**Finding a target work function among films that contain magnesium**

I tried to identify which of 11 films that contain magnesium has a work function matching 4.51 eV within 0.07 eV. For this I ran PBE calculations in GPAW 26.7.0, one candidate at a time. The table below lists the mean nearest-neighbour distance of each candidate, taken from earlier calculations.

| candidate | crystal structure | film | mean nearest-neighbour distance (Å) |
|---|---|---|---|
| MgB2(11-20) | P6/mmm | 4.6 Å | 1.9143 |
| Li4Mg2GaAu(11-20) | R3m | 4.6 Å | 2.7153 |
| Li2MgGe2Sn(11-20) | R3m | 6.8 Å | 2.7079 |
| Mg4In2Sn3(111) | – | 12 Å, In at the surface | 2.9742 |
| Mg2GeSe3(11-20) | P-3m1 | 5.9 Å | 2.6943 |
| MgAl2(0001) | – | 7 Å, Al at the surface | 2.9604 |
| Mg7In2Au3(0001) | – | 13 Å, In at the surface | 2.7985 |
| Li3MgZn4(111) | – | 14 Å, Mg at the surface | 2.6327 |
| MgZn2CdO4(010) | Amm2 | 8.0 Å | 1.8577 |
| MgAl2Cu(001) | Cmcm | 3.6 Å | 2.5481 |
| MgCu2SnSe4(100) | C2/m | 19.0 Å | 2.5586 |

For films that contain magnesium, earlier results suggest that the work function is mostly smaller when the mean nearest-neighbour distance is larger. I used this rule to pick candidates. My first calculation was for Li4Mg2GaAu(11-20), with a result of 3.30 eV. To bring the result up, I went to MgZn2CdO4(010), which has a smaller mean nearest-neighbour distance (1.8577 Å). Its result was 5.00 eV. Since the result was above the target, I moved to a larger mean nearest-neighbour distance and tried MgB2(11-20) (1.9143 Å), which gave 4.29 eV. In the end, the search gave no crystal in the range I needed. My results and the search rule placed the wanted mean nearest-neighbour distance between 1.8577 Å and 1.9143 Å, and none of the candidates still open to me has a value there. The nearest result I obtained belongs to MgB2(11-20), with 4.29 eV.